For AlAuTe2 (P3m1), the biaxial strain in the (0001) plane is sought at which the Fermi velocity comes to 3.19 ×10⁵ m/s, with a tolerance of 0.02 ×10⁵ m/s. The runs are PBE calculations performed in GPAW. The calculations were performed on structures relaxed beforehand with PBEsol. Runs can be performed at -3.6, -2.4, -1.2 and 0 % and at no other settings.

The first run, at 0 %, gives 3.15 ×10⁵ m/s.

The search began at an extreme of the available settings. The value obtained there was too low, which leaves only settings on one side. Of these, -1.2 % is taken next and gives 3.19 ×10⁵ m/s.

With this result inside the tolerance, the search ends.